Setting the lattice parameter b of WO3 (Pbcn) by varying the pressure

Which pressure gives WO3 (Pbcn) a lattice parameter b of 7.7138 Å, allowing 0.0200 Å? The answer comes from calculations with HSE06, run in the unnamed plane-wave code. Runs can only be done at 0, 4, 8 and 12 GPa. Nothing in between is available.

Starting at 8 GPa, the calculation returns 7.4973 Å. So far the result is too low. It is known that pressure usually shortens the lattice parameters. This points to 0 GPa as the next setting, and it gives 7.7204 Å.

This meets the tolerance, which ends the search after two runs. Linear interpolation between the runs places an exact 7.7138 Å near 0.24 GPa.